At which pressure does the Fermi velocity of La2CoNi (R3m) reach 1.985 ×10⁵ m/s, within 0.009 ×10⁵ m/s? We answer this with PBE calculations in VASP 6.6.1. Runs can be performed at 0, 2, 4 and 6 GPa, but not at any intermediate setting.

At 0 GPa, the first result is 2.082 ×10⁵ m/s. Starting from an extreme setting, the first result came out too high. This leaves the settings on one side only, and the next run, with 2 GPa, yields 2.043 ×10⁵ m/s. The last step went the right way but not far enough, so we go on to 4 GPa, which gives 1.989 ×10⁵ m/s. The result falls within the tolerance, and no further runs are needed.

The runs are gathered in the table that follows, in the order they were performed.

| pressure (GPa) | mean Fermi velocity (×10⁵ m/s) |
|---|---|
| 0 | 2.082 |
| 2 | 2.043 |
| 4 | 1.989 |